At what strain along [110] under uniaxial stress does the minimum optical phonon frequency of Si (diamond) reach 503.0 cm⁻¹, within 1.0 cm⁻¹? We answer this with PBEsol calculations in Quantum ESPRESSO. Runs are limited to -2, -1, +1 and +2 %, and no intermediate settings are available.

Starting at −1 %, we obtain 510.1 cm⁻¹. Because this is above the target and one run cannot show the trend, a second run at +2 % is needed. It yields 500.0 cm⁻¹.

From the last two runs, a linear estimate puts the target at roughly +1.1 %. The run at +1 %, the nearest available setting, gives 504.9 cm⁻¹. The target of 503.0 cm⁻¹ falls between the results obtained for +1 % and +2 %, two adjacent settings, and both miss it by more than the tolerance. The search therefore ends with +1 % as the closest setting, at 504.9 cm⁻¹. A straight line through the two results reaches the target near +1.4 %.